We search 12 antimony-doped crystals that contain germanium for one with a change in volume per atom of 1.5 %, within 0.1 %, and calculate the change in volume per atom with PBEsol in VASP 6.6.1 for one candidate at a time. Earlier calculations provide the distance to the site's neighbours of each candidate, listed below.

\begin{tabular}{lrrr}
\hline
candidate & crystal structure & defect & mean distance to neighbours (Å) \\
\hline
SiGe2C & P3m1 & Sb-doped, cell of 36 atoms & 2.45 \\
Li4GeO4 & Cmcm & Sb-doped, cell of 36 atoms & 1.99 \\
GeSnTe2 & R3m & Sb-doped, cell of 32 atoms & 3.07 \\
Si4Ge7Sn & P3m1 & Sb-doped, cell of 36 atoms & 2.65 \\
LiAlGe & half-Heusler & Sb-doped, cell of 48 atoms & 2.75 \\
Si9Ge & I-4 & Sb-doped, cell of 30 atoms & 2.58 \\
In2Ge2O7 & C2/m & Sb-doped, cell of 33 atoms & 1.93 \\
Pd2SiGe & P4mm & Sb-doped, cell of 32 atoms & 2.65 \\
Mg2GeSnO6 & R3 & Sb-doped, cell of 40 atoms & 2.28 \\
Li2GePbSe4 & I-4 & Sb-doped, cell of 32 atoms & 2.79 \\
W2Si3Ge & P2/m & Sb-doped, cell of 24 atoms & 2.73 \\
Ti2SiGe & P2/m & Sb-doped, +1.5\% biaxial strain in the (001) plane, cell of 24 atoms & 2.89 \\
\hline
\end{tabular}

The choice follows a trend from earlier results for antimony-doped crystals that contain germanium: where the distance to the site's neighbours is larger, the change in volume per atom is mostly smaller. For Sb-doped Si4Ge7Sn, the first candidate, we get 2.3 %. We are above the target and move to a larger distance to the site's neighbours: Sb-doped Ti2SiGe, at 2.89 Å, yields 1.6 %. The result identifies this crystal as the one sought, which completes the search.